The question is which pressure gives AlH3 (R-3c) a maximum zone-centre phonon frequency without LO shift of 2094.0 cm⁻¹, allowing a deviation of 2.0 cm⁻¹. I answer it with VASP 6.6.1, at the r2SCAN level. The available settings are limited to 0, 1.5, 3 and 4.5 GPa. No other settings can be run.

At 0 GPa the result is 2072.4 cm⁻¹. The first run used a setting at one end of the available range, and its result was too low. Only the settings on one side of it are left, so I run 3 GPa next. It gives 2094.4 cm⁻¹. This result lies close enough to 2094.0 cm⁻¹, and the search ends after two runs. The runs, interpolated, place the exact value 2094.0 cm⁻¹ near 2.95 GPa.